Which of 10 crystals of three elements has a mean nearest-neighbour distance of 2.46 Å, within 0.03 Å? We answer this by calculating candidates one by one with SevenNet-0 in SevenNet.

We already know the mean atomic mass of every candidate, as the table below shows.

```json
[
  {"candidate": "CoNiPd2", "structure": "P-6m2", "mean atomic mass (u)": 82.62},
  {"candidate": "LiHS", "structure": "Pcca", "mean atomic mass (u)": 13.34},
  {"candidate": "Nb2Co3Mo", "structure": "R-3m", "mean atomic mass (u)": 76.43},
  {"candidate": "BaTaO3", "structure": "cubic perovskite", "mean atomic mass (u)": 73.26},
  {"candidate": "HfSiC2", "structure": "Cm", "mean atomic mass (u)": 57.65},
  {"candidate": "Mn2FeNi", "structure": "P4/mmm", "mean atomic mass (u)": 56.10},
  {"candidate": "ZnCd2Te3", "structure": "P-3m1", "mean atomic mass (u)": 112.17},
  {"candidate": "Pd4Si3Ge", "structure": "P2_1/m", "mean atomic mass (u)": 72.82},
  {"candidate": "TiGeO4", "structure": "P-4m2", "mean atomic mass (u)": 30.75},
  {"candidate": "InCuO2", "structure": "Pna2_1", "mean atomic mass (u)": 52.59}
]
```

Since earlier results for crystals of three elements show that a higher mean atomic mass mostly goes with a larger mean nearest-neighbour distance, this trend serves as a guide in the search.

1. Starting with TiGeO4, we obtain 1.86 Å.
2. Being below the target, this points to a higher mean atomic mass, so we try Pd4Si3Ge at 72.82 u. It yields 2.47 Å.

This is the crystal that was sought, so the search ends here.